Among 12 crystals that contain oxygen, we seek one with a density of 8.509 g/cm³ ± 0.300 g/cm³, computing candidates in turn with MACE-MPA-0+D3(BJ) using MACE. Each candidate's mean atomic mass is available beforehand:

| candidate | structure | mean atomic mass (u) |
|---|---|---|
| BaSrZrSnO6 | Pmmm | 53.09 |
| SeCO | R3m | 35.66 |
| ScAgO2 | R-3m | 46.21 |
| Ba2SrZr3O9 | Cmmm | 52.00 |
| AlBiO3 | R-3c | 56.79 |
| KH2ClO | Cmcm | 18.51 |
| In2Ge4O11 | P-1 | 40.95 |
| KLaSn2O6 | Fm-3m | 51.14 |
| KLaZrSnO6 | I-4 | 48.39 |
| TiSnPb2O6 | I4mm | 67.70 |
| In2PO5 | P-1 | 42.58 |
| TaAgO3 | cubic perovskite | 67.36 |

The choice is guided by earlier results for crystals that contain oxygen: those with a higher mean atomic mass mostly have a higher density.

1. First, KLaZrSnO6 is calculated: 5.870 g/cm³.
2. Since the value lies below the target, we turn to TaAgO3, whose mean atomic mass is higher at 67.36 u. It gives 8.825 g/cm³.
3. The result exceeds the target. Next is AlBiO3, with a lower mean atomic mass of 56.79 u, which yields 8.626 g/cm³.

This is the crystal sought, found after three runs.